The question is at which strain along [010] under uniaxial stress the volume per atom of Al2O3 (C2/m) reaches 9.14 Å³, to within 0.01 Å³. We answer it by calculation with LDA in VASP. The calculations are limited to a fixed set of settings, namely -1.6, -0.8, 0, +0.8 and +1.6 %, and no values in between are available.

We begin at 0 % and obtain 9.22 Å³. The value so far is too high. Since stretching a crystal usually gives it more volume, the next setting should lie on the side this indicates, and so we take −0.8 %, which gives 9.18 Å³. If we draw a straight line through the last two points, it meets the target near −1.60 %. We take −1.6 %, the closest setting we have, and obtain 9.14 Å³. That lies within the tolerance of the target, so the search ends here.